The search concerns 14 crystals that contain cadmium. The aim is to find one with a band gap of 2.447 eV ± 0.070 eV, calculating the candidates one at a time with PBE in GPAW. Prior to the calculations, each structure was relaxed using PBEsol. Known values of mean atomic mass for the candidates are listed below.

```
candidate    structure  mean atomic mass (u)
MgCdGe2O6           R3                    38
CdSb2           P2_1/m                   119
In8CdFe           C222                   109
ZnCdP4            F222                    50
BaCd2Sb2         P-3m1                   121
CdAuSn2          P-3m1                   137
CdSnPbS3          I4mm                    89
Cd3Se2S          I-4m2                    88
Cd4SeS3             Pm                    78
Be2Cd2Te3Se         C2                    88
Cd3SeS2          P-3m1                    80
Zn5Cd3S8          P3m1                    58
ZnIn4CdO8        F-43m                    55
ZnCd3Sn2O8          Pm                    55
```

Earlier results for crystals that contain cadmium show that those with a higher mean atomic mass mostly have a smaller band gap. This guides the choice.

Starting with Zn5Cd3S8, the result is 1.341 eV.

Since the value is too low, the search moves to a lower mean atomic mass. MgCdGe2O6, with 38 u, gives 2.481 eV.

This crystal is the one sought, and the search ends.